Among 9 crystals of space group P3m1, a crystal with a band gap of 1.153 eV, within 0.050 eV, is sought. The candidates are calculated individually with PBEsol in CP2K. The geometries were not optimised in these runs but taken from relaxations performed with r2SCAN.

Each candidate is listed below together with its known mean atomic mass.

| candidate | mean atomic mass (u) |
|---|---|
| TiTaNb2N4 | 58.8 |
| Al4Ir2Ru2Mo | 87.8 |
| Zn8Se3S5 | 57.5 |
| TiZnN2 | 35.3 |
| HfSi3O8 | 32.6 |
| AlGePbH | 77.0 |
| InHgPt | 170.2 |
| Cd3HgS4 | 83.3 |
| Al3In3As2N4 | 52.6 |

Among crystals of space group P3m1, a higher mean atomic mass has in earlier results mostly gone together with a smaller band gap. The search makes use of this tendency.

Calculation begins with AlGePbH, which gives 0.000 eV. The last value being too low, TiZnN2 follows, with a lower mean atomic mass of 35.3 u. It returns 1.020 eV. Drawing a straight line through the last two points gives a mean atomic mass of approximately 29.9 u. Among the candidates not yet calculated, HfSi3O8 (32.6 u) is nearest, and it gives 4.559 eV. For the target of 1.153 eV, the mean atomic mass should lie between 32.6 u and 35.3 u, according to the results obtained and the rule applied throughout the search. No untried candidate falls within that window, and the search therefore ends here without a result. The closest value, 1.020 eV, was found for TiZnN2.